The isotopically pure lattice thermal conductivity at 300 K of TiSi2C3 (I-4m2) as a function of biaxial strain in the (001) plane

Calculations with PBEsol, run in Quantum ESPRESSO 7.5, were set up to find the biaxial strain in the (001) plane at which the isotopically pure lattice thermal conductivity at 300 K of TiSi2C3 (I-4m2) reached 113.9 W/(m K), give or take 0.2 W/(m K). Only a fixed set of settings was available for the simulations: -1, -0.5, 0, +0.5 and +1 %.

The search began at 0 %, which gave 112.3 W/(m K).

The first value was too low. Without knowing which way to move, we ran a second calculation at -1 %, which gave 106.5 W/(m K).

A straight line through the last two runs reached the target at about +0.28 %. The nearest available setting was +0.5 %, which gave 113.9 W/(m K).

This result fell within the tolerance, so no further runs were needed. In all, the search took three runs.